Our target is a mean nearest-neighbour distance of 2.199 Å for NbN (rock salt), within 0.001 Å, and the setting to vary is the pressure. Each run is a PBE calculation in CP2K. The calculations can only be run at a fixed set of settings, however: 0, 4, 8 and 12 GPa.

The opening run is made at 4 GPa and returns 2.208 Å. So far the value is too high. Since pressure usually brings the atoms closer together, the next setting to try is 8 GPa, which gives 2.199 Å. The result is within the tolerance, so the search finishes after two runs.